Search for a given volume per atom among crystals that contain fluorine

To find which of 8 crystals that contain fluorine came to a volume per atom of 11.27 Å³, within 0.20 Å³, candidates were calculated singly in the chgnet package with CHGNet 0.3.0.

The mean atomic mass was already known for each candidate and is listed below.

```
candidate  structure  mean atomic mass (u)
MgF2          rutile                 20.77
NiF2          rutile                 32.23
MnNF          Pmn2_1                 29.31
MnF2          rutile                 30.98
Li2MnF6     P4_2/mnm                 20.31
CsBiF4          R-3m                 69.65
MgMoF6           R-3                 29.28
Fe2OF3        Pmn2_1                 30.78
```

Among crystals that contain fluorine, a higher mean atomic mass had mostly gone with a larger volume per atom in earlier results. The choice was guided by this.

The calculation for MgMoF6, the starting candidate, gave 14.54 Å³.

The value lay above the target, so Li2MnF6, with a lower mean atomic mass (20.31 u), followed. It gave 10.75 Å³.

From the last two results, a straight line gave a mean atomic mass of about 21.54 u for the target. MgF2, at 20.77 u, was the nearest remaining crystal and gave 11.30 Å³.

With this result the crystal sought was found, and no further candidates were calculated.